We asked at which pressure the lattice parameter b of H4CSN2 (P2_1/c) reaches 6.966 Å, to within 0.040 Å, and answered this with r2SCAN+D3(BJ) calculations in the unnamed code. Only the settings 0, 2, 4 and 8 GPa are accessible in these calculations.

Starting at 2 GPa, we obtain 6.750 Å. Our value is too low. We know that pressure usually shortens the lattice parameters, so the next setting to try is 0 GPa, and it yields 6.989 Å. This value is close enough to the target of 6.966 Å, and no further runs are needed.